This section looks for a crystal among 10 crystals that contain silver whose Grüneisen parameter is 1.256, within 0.040. Candidates are calculated one after another with PBEsol in VASP 6.6.1. Earlier calculations give the formation energy for every candidate, as listed here.

```
candidate       structure  formation energy (eV/atom)
AlCuAg               P3m1                     -0.0325
ScAlAg2           Heusler                     -0.3680
YAg2Sn            Heusler                     -0.4220
BaAgBi           P6_3/mmc                     -0.6760
SrAg2Ge2           I4/mmm                     -0.3821
BaAgSb           P6_3/mmc                     -0.7952
Mg4Ni3AgSb4         P-43m                     -0.3856
ScAgSn       half-Heusler                     -0.4950
BaAgAs           P6_3/mmc                     -0.8122
AlAgSe2             I-42d                     -0.5742
```

Among crystals that contain silver, a higher formation energy has mostly gone with a larger Grüneisen parameter in earlier results, and the search uses this as a guide.

First in line is SrAg2Ge2, with a Grüneisen parameter of 1.956. Too high. The search turns to BaAgBi, whose formation energy of -0.6760 eV/atom is lower, and finds 1.245. With this result, the search has found its crystal.